Cr2Al (I4/mmm): adjusting pressure to reach a chosen lattice parameter c

The question here is which pressure gives Cr2Al (I4/mmm) a lattice parameter c of 8.677 Å, within 0.007 Å. We calculate the lattice parameter c with HSE06, using the unnamed code. For this question, the available settings are 0, 2, 4 and 6 GPa, and we cannot compute any values in between.

We start at 0 GPa and obtain 8.697 Å.

So far the result is too high. We know that pressure usually shortens the lattice parameters. This points to 2 GPa, which yields 8.661 Å. Settings 0 GPa and 2 GPa sit next to each other, and their results enclose 8.677 Å. Neither one is close enough, so the search ends without a match. The nearest result comes from 2 GPa (8.661 Å). Interpolating linearly between them gives about 1.1 GPa.